This section searches 10 crystals of space group Cm for one whose shear modulus equals 53.29 GPa, allowing a deviation of 3.00 GPa. Each candidate is calculated separately in UPET 0.3.1 with PET-OMat-S.

The following table lists the volume per atom of the candidates, taken from earlier calculations.

| candidate | volume per atom (Å³) |
|---|---|
| AlGa4InAs6 | 24.70 |
| Co4Ni2Ru | 11.33 |
| Si7Ge4Sn | 22.59 |
| NiPt3Si4 | 14.54 |
| Nb3W4 | 16.96 |
| In4AsP3 | 27.22 |
| Ge2Sn2TeSe3 | 27.98 |
| KYAl2Au2 | 22.97 |
| Al2Ga4As3P3 | 22.25 |
| Ta3Nb3As5P | 17.46 |

As earlier results for crystals of space group Cm show, those with a larger volume per atom mostly have a lower shear modulus, and this relationship informs the order in which candidates are examined.

Starting with In4AsP3, the calculated shear modulus is 29.40 GPa.

To raise the result, a candidate with a smaller volume per atom is selected, namely Al2Ga4As3P3 (22.25 Å³). It yields 43.04 GPa.

Drawing a straight line through the two most recent results, the target corresponds to a volume per atom of roughly 18.52 Å³. Among the candidates left, Ta3Nb3As5P, with 17.46 Å³, lies closest, and its calculation gives 93.83 GPa.

Judging from the results and the rule that guided the search, the wanted crystal should have a volume per atom between 17.46 Å³ and 22.25 Å³. Since no untried candidate falls in this range, the search stops at this point. In all, three runs were made. The closest was Al2Ga4As3P3, at 43.04 GPa, compared with a target of 53.29 GPa.